The band gap of GaTe (single layer) as a function of biaxial strain in its plane

This section reports on a search for the biaxial strain in its plane at which GaTe (single layer) attains a band gap of 1.123 eV, with a tolerance of 0.020 eV. All runs use PBE in FLEUR MaX-R8.1. Runs are possible at 0, +0.8, +1.6 and +2.4 % and at no other settings.

The initial run was made at 0 % and produced 1.435 eV.

The first run used the setting at one end of the range, and its value came out too high. That leaves only the settings on one side, so +0.8 % is tried next. It gives 1.384 eV.

The last step went in the right direction but not far enough, so the next run was made further on, at +2.4 %. It gave 1.133 eV.

This value agrees with the target of 1.123 eV within the tolerance, and the search ends here.

The following table records each of these runs in the sequence in which it was performed.

| strain (%) | band gap (eV) |
|---|---|
| 0 | 1.435 |
| 0.8 | 1.384 |
| 2.4 | 1.133 |